## AlCu (C2/m): finding the thickness of a film with (100) faces that gives the wanted work function

Question: at which thickness of a film with (100) faces does the work function of AlCu (C2/m) reach 4.061 eV, within 0.020 eV? Calculations with PBEsol in VASP 6.6.1 are used to find out. Calculations are limited to 3.9, 8.8, 13.7 and 18.7 Å.

Starting at 8.8 Å, the calculation gives 4.100 eV. Since the value is too high and the trend is unknown, a test run follows at 13.7 Å: 4.050 eV. That is within the tolerance of the target, so the search stops here.